**Finding the share of As replaced by P that gives AlAs (zinc blende) a chosen density**

The share of As replaced by P is adjusted until the density of AlAs (zinc blende) lies within 0.08 g/cm³ of 2.71 g/cm³. Each run uses GFN1-xTB as implemented in tblite. The search is restricted to 0, 25, 50, 75 and 100 %, since runs are possible at these settings alone.

Starting at 100 %, the calculation returns 2.24 g/cm³.

The first run was made at an extreme setting. Its result was too low. This left only the settings on one side as candidates. The next choice was 75 %, which gave 2.67 g/cm³. The target was 2.71 g/cm³, and this result lies within the tolerance. The search therefore ends.